For ScAlN2 (R-3m), the biaxial strain in the (0001) plane was sought at which the volume per atom equals 9.856 Å³ to within 0.020 Å³, using SevenNet with SevenNet-l3i5. Only the settings -2.4, -1.6, -0.8 and 0 % can be used for the runs.

An initial calculation at 0 % resulted in 9.980 Å³.

Because stretching a crystal usually gives it more volume, a result that is too high indicates on which side the next setting lies. -0.8 % was therefore run, giving 9.851 Å³.

This lies within the tolerance, and the search was completed.